This part of the data set looks for a crystal among 13 sheets that contain zirconium whose minimum direct gap is 3.25 eV, to within 0.06 eV. Candidates are calculated one after the other with PBE+D3(BJ) in VASP 6.6.1.

Values of the mean nearest-neighbour distance for all candidates, taken from earlier calculations, appear in the following table.

```
candidate	form	mean nearest-neighbour distance (Å)
ZrSnS4	single layer	2.5604
ZrMo2O8	3 layers	1.7910
ZrHf2SeS5	single layer	2.5531
ZrS2	turned 180°, S over S	2.5595
Zr2TiSe3S3	2 layers	2.5106
ZrTiSn2S8	2 layers	2.4726
ZrPCl	3 layers	2.5783
ZrHfSeS5	2 layers	2.3810
ZrHf3Se7S	2 layers	2.6273
Zr2BrN2Cl	single layer	2.3644
ZrHf2TiBr4N4	single layer	2.2729
ZrHf2S6	4 layers	2.5394
ZrHfS4	2 layers	2.5414
```

Since earlier results for sheets that contain zirconium show that those with a larger mean nearest-neighbour distance mostly have a smaller minimum direct gap, the mean nearest-neighbour distance served as a guide in choosing the next candidate.

The first candidate is ZrHf3Se7S, which gives 0.40 eV. The result is too low. A crystal with a smaller mean nearest-neighbour distance is chosen next, namely ZrMo2O8, with 1.7910 Å, and the calculation gives 3.24 eV. This crystal is the one that was looked for, and the search stopped here.